**Finding the pressure that gives ZrRu2MoN2 (P4mm) the wanted volume per atom**

At what pressure does the volume per atom of ZrRu2MoN2 (P4mm) come to 12.030 Å³ (within 0.020 Å³)? To find out, we ran LDA calculations in VASP. The available settings are 0, 2, 4, 6 and 8 GPa, and no others can be run.

The first run, at 0 GPa, gives 12.293 Å³. So far the result is too high. The physics helps here: pressure lowers the volume per atom. Following that, we go to 2 GPa, which gives 12.198 Å³. The last two runs, joined by a straight line, point to about 5.5 GPa. So we take 6 GPa, the closest available setting, which gives 12.019 Å³. That meets the target: at 6 GPa we get 12.019 Å³, close enough to 12.030 Å³. It took three runs in total.